## Adjusting the density of MgSnO2 (P4mm) by varying the pressure

This section shows how the pressure needed for a density of 4.647 g/cm³ in MgSnO2 (P4mm) can be found by calculation. We accept a deviation of 0.030 g/cm³ and use PBEsol+D3 in SIESTA. It should be kept in mind that runs are possible at 0, 2, 4 and 6 GPa and at no other settings.

We begin at 0 GPa and obtain 4.445 g/cm³. The current value is too low. From physics we expect the following: pressure raises the density. Following this, we continue with 2 GPa and obtain 4.660 g/cm³.

Since this value is close enough to the target of 4.647 g/cm³, the search is complete. It took two runs. An interpolation between the runs suggests that the value of exactly 4.647 g/cm³ corresponds to roughly 1.88 GPa.